For GeSn3O4 (P2_1), which biaxial strain in the (010) plane brings the volume per atom to 17.76 Å³? We accept a result within 0.07 Å³. Calculations are done with rev-vdW-DF2, using VASP 6.6.1. Only -3, -2, -1 and 0 % can be used as settings.

At 0 %, the first run gives 18.24 Å³. We try −1 % next, because the value is too high and stretching a crystal usually gives it more volume. The run gives 17.89 Å³.

Right direction, too short a step. Next run: −2 %. Result: 17.56 Å³. The neighbours −2 % and −1 % enclose the target of 17.76 Å³. Still, neither result is within the tolerance. The best available setting is −1 %, with 17.89 Å³. A linear estimate places the target at roughly −1.4 %.